I wanted to find out which of 11 crystals of space group Pm had a shear modulus of 16.02 GPa, within 1.00 GPa. The candidates were calculated one at a time with PET-MAD-S 1.6+D3(BJ) in UPET 0.3.1. From earlier calculations, the volume per atom of every candidate was already known. These values are listed below.

```
candidate,volume per atom (Å³)
In4AsP3,26.0
ZrHfSeS3,23.3
PtSnSe2S2,22.2
Cd3HgSeS3,26.0
Mg3Cd5Te8,33.9
GaIn3TeSe3,29.4
Al4AsP3,20.8
Cd3HgSe2S2,26.8
Al8Te3Se3S2,26.6
Ga4AsP3,20.5
Al6SbAsP4,21.9
```

Among crystals of space group Pm, a larger volume per atom had mostly come with a lower shear modulus in earlier results, so this trend was followed when picking candidates.

The first calculation was for In4AsP3, and the result was 28.64 GPa. Because the result was too high, the search turned to a larger volume per atom. GaIn3TeSe3, with a volume per atom of 29.4 Å³, gave 15.59 GPa. This identified the crystal that had been sought, so no more candidates were checked.